Calculations with PBEsol in GPAW, done one candidate at a time, were used to find which of 9 crystals of space group P-42m has a volume per atom of 21.7 Å³, within 0.3 Å³.

Mean atomic mass is available for all candidates beforehand:

```
candidate    mean atomic mass (u)
Ga7InSe8                     77.2
Ga5CuS8                      47.8
SrLiAlIn2P4                  52.8
Ag2AuAsS4                    77.0
Si14SnPb                     44.9
Ga5CuTe8                    102.4
Zr2HfTiS8                    55.4
Si14GePb                     42.1
In5CuSe8                     90.7
```

In crystals of space group P-42m, the mean atomic mass and volume per atom have mostly moved together in earlier results: a higher mean atomic mass, a larger volume per atom. That is used to pick the next candidate.

Ga5CuTe8 first: 29.3 Å³.

Since the value is too high, a lower mean atomic mass is needed. SrLiAlIn2P4, with 52.8 u, gives 24.5 Å³.

That is above target. Next is Si14GePb, with a lower mean atomic mass of 42.1 u. Result: 21.2 Å³.

Fitting a line through the last two results gives a mean atomic mass of roughly 43.7 u. Of the remaining crystals, Si14SnPb comes closest with 44.9 u, and gives 21.8 Å³.

This crystal meets the target within the tolerance. Total: four runs.